Setting pressure for a target lattice parameter c in HCl (I4mm)

The question is at which pressure the lattice parameter c of HCl (I4mm) reaches 4.9972 Å, within 0.0200 Å. Calculations with r2SCAN+D3(BJ) in VASP answer it. The permitted settings are 1, 2, 3 and 4 GPa. Runs at other settings are not possible.

The search starts at 3 GPa. The value there is 4.8695 Å. It is known that pressure usually shortens the lattice parameters. The value reached so far is too low. The next run therefore uses 1 GPa. Its result is 5.0300 Å. The target falls between the runs at 1 GPa and 3 GPa. The next run is placed at 2 GPa. The result is 4.9376 Å. The results for 1 GPa and 2 GPa straddle 4.9972 Å. The two settings are neighbours, so no setting lies between them. Neither result is close enough. The closest setting is 1 GPa, with a value of 5.0300 Å. The target would be reached at about 1.4 GPa on a straight line.

The runs are summarized below. The rows follow the sequence of calculations.

| pressure (GPa) | c (Å) |
|---|---|
| 3 | 4.8695 |
| 1 | 5.0300 |
| 2 | 4.9376 |